### Matching a required ionisation energy within a set of films with (010) faces

We now seek, among 11 films with (010) faces, a crystal with an ionisation energy of 6.68 eV, allowing 0.10 eV. The ionisation energy is obtained with r2SCAN+D3(BJ) in the unnamed code for one candidate after another. Earlier calculations give the band gap of every candidate. These values are collected in the following table.

| candidate | crystal structure | film | band gap (eV) |
|---|---|---|---|
| Si6As2N4O3(010) | – | 8 Å, As at the surface | 1.31 |
| SiGeO4(010) | Cmmm | 15.3 Å | 3.12 |
| Ga3Sb2P(010) | Imm2 | 18.7 Å | 0.53 |
| ScTaO4(010) | P2/c | 17.0 Å | 4.56 |
| LaSbO4(010) | Pbcn | 12.9 Å | 3.50 |
| Zn2SiO4(010) | Pbam | 14.0 Å | 2.61 |
| YGaIn2N4(010) | Cm | 7.1 Å | 1.21 |
| Si2N2O(010) | – | 8 Å, N at the surface | 3.58 |
| BaSe2(010) | C2/c | 4.8 Å | 1.67 |
| KNa2Cl3(010) | Immm | 11.8 Å | 5.78 |
| Nb2O5(010) | Pmmn | 12.9 Å | 1.74 |

Earlier results for films with (010) faces show that those with a larger band gap mostly have a higher ionisation energy. This guides the choice of the next candidate.

The first candidate is LaSbO4(010), whose ionisation energy comes out as 5.46 eV. To bring the value up, we move to a larger band gap and take KNa2Cl3(010), at 5.78 eV. The calculation gives 6.69 eV. This crystal satisfies the search, which ends here after two runs.